Among 12 films that contain scandium, I look for a density of states near the Fermi level of 0.53 states/eV per atom within 0.03 states/eV per atom. Each candidate is calculated in turn with PBE in CP2K. Earlier calculations give the mean nearest-neighbour distance for each candidate, as summarised below.

| candidate | crystal structure | film | mean nearest-neighbour distance (Å) |
|---|---|---|---|
| ScCu2PS2(100) | I4/mmm | 7.3 Å | 2.3446 |
| ScAg(110) | CsCl type | 14.4 Å | 2.9157 |
| ScTaAl2(100) | Pmn2_1 | 7.6 Å | 2.7559 |
| ScNb2N3(11-20) | – | 9 Å, Sc at the surface | 2.1555 |
| ScN(001) | rock salt | 13.4 Å | 2.2134 |
| ScSe(001) | – | 8 Å, Sc at the surface | 2.6263 |
| Li3Sc2(11-20) | – | 8 Å, Sc at the surface | 2.9974 |
| ScZr2C3(001) | I4/mmm | 13.8 Å | 2.3082 |
| Li5Sc2(110) | – | 11 Å, Sc at the surface | 3.0245 |
| YSc2N3(10-10) | P-3m1 | 5.6 Å | 2.0332 |
| MgSc6Zn2Al3(110) | – | 7 Å, Zn at the surface | 2.9232 |
| Sc2ZnPt(110) | Heusler | 6.9 Å | 2.7859 |

Since earlier results for films that contain scandium mostly pair a larger mean nearest-neighbour distance with a higher density of states near the Fermi level, I use the mean nearest-neighbour distance to pick which candidate to try. The first candidate is Li5Sc2(110), for which I obtain 1.19 states/eV per atom. Too high. A crystal with a smaller mean nearest-neighbour distance comes next, namely ScSe(001) at 2.6263 Å, which gives 0.53 states/eV per atom. This crystal is the one sought, as its value is close enough to 0.53 states/eV per atom to meet the tolerance.